Calculations with HSE06+D3 in VASP 6.6.1 are used to find a suitable pressure for FeC5O5 (C2/c). The target is a volume per atom of 13.27 Å³. The tolerance is 0.10 Å³. Calculations are restricted to the settings 0, 1, 2 and 3 GPa.

The first run is at 0 GPa. It gives 15.90 Å³. The value so far is too high. Since pressure lowers the volume per atom, the next setting is taken from the side this points to. That setting is 1 GPa. It gives 14.60 Å³. A linear estimate from the last two runs puts the target near 2.0 GPa. The closest setting that can be used is 2 GPa. It gives 13.85 Å³. The last two results define a straight line. This line meets the target at about 2.8 GPa. The next run uses the nearest setting, 3 GPa, and gives 13.30 Å³. The target of 13.27 Å³ is reached within the tolerance. The search stops after four runs.

The following table summarizes every run. Rows follow the order in which the runs were made.

| pressure (GPa) | volume per atom (Å³) |
|---|---|
| 0 | 15.90 |
| 1 | 14.60 |
| 2 | 13.85 |
| 3 | 13.30 |